**Computational screening of crystals of four elements by Debye temperature**

We seek, among 11 crystals of four elements, a crystal whose Debye temperature equals 482.23 K to within 10.00 K. Each candidate is computed in turn with SevenNet-l3i5 in SevenNet.

As a starting point, the table below gives the volume per atom of each candidate from earlier calculations.

| candidate | structure | volume per atom (Å³) |
|---|---|---|
| AlGaIn2Sb4 | R3m | 33.40 |
| BaCaRu2O6 | P4/mmm | 12.72 |
| Hf2Ta3NbN6 | P-6m2 | 11.12 |
| HfNbCN | C2 | 11.70 |
| InCuAgPt | Pmmm | 16.57 |
| CoNiCuPd | Pmm2 | 12.24 |
| ScZrVMn | Pmmm | 17.51 |
| La2TeSO2 | C2/m | 21.60 |
| Ba2VInO6 | Fm-3m | 13.96 |
| ZrAlWC | P-3m1 | 15.45 |
| Rb2Cd8AsP5 | P2/m | 26.64 |

The choice of candidates relies on a trend from earlier results for crystals of four elements: a larger volume per atom mostly goes with a lower Debye temperature.

We begin with CoNiCuPd, obtaining 359.35 K. Next is Hf2Ta3NbN6, whose volume per atom of 11.12 Å³ is smaller. Its result is 480.21 K. The result matches the target of 482.23 K, so this crystal is the one sought.